### Adjusting biaxial strain in the (11-20) plane to reach a given minimum direct gap in Al4C3 (R-3m)

Task: find the biaxial strain in the (11-20) plane at which the minimum direct gap of Al4C3 (R-3m) reaches 1.948 eV, within 0.020 eV. Calculations with WC in ABINIT 10.8.3 answer this. Structural relaxation was done separately, with PBE, before these runs. Only the following settings are available for runs: 0, +1.2, +2.4 and +3.6 %.

At +1.2 %, the result is 1.879 eV. Below target, direction unknown. Next run at +3.6 %: 1.579 eV. The step moved away from the target, so 0 % is tried instead: 1.954 eV. The result lies within the tolerance, and no further runs are needed. Exactly 1.948 eV corresponds to roughly +0.10 %, by interpolation between the runs.